**Determination of the biaxial strain in its plane at which Bi3SbTe4Se2 (single layer) attains a specified minimum direct gap**

This entry documents a search for the biaxial strain in its plane at which Bi3SbTe4Se2 (single layer) attains a minimum direct gap of 1.80 eV (tolerance 0.01 eV), using GLLB-SC in GPAW 26.7.0. The crystal structures were relaxed beforehand with PBEsol. Calculations are available only at the following settings: -0.75, 0, +0.75 and +1.5 %.

A first calculation at -0.75 % gives 1.87 eV. The search began at the end of the range of settings. That result exceeded the target, which leaves settings in only one direction. Accordingly, 0 % followed, with a result of 1.84 eV. On a straight line through the last two results, the target lies at approximately +1.00 %. At +0.75 %, the closest available setting, the value is 1.80 eV. This value lies within the tolerance of the target, and the search stops after three runs.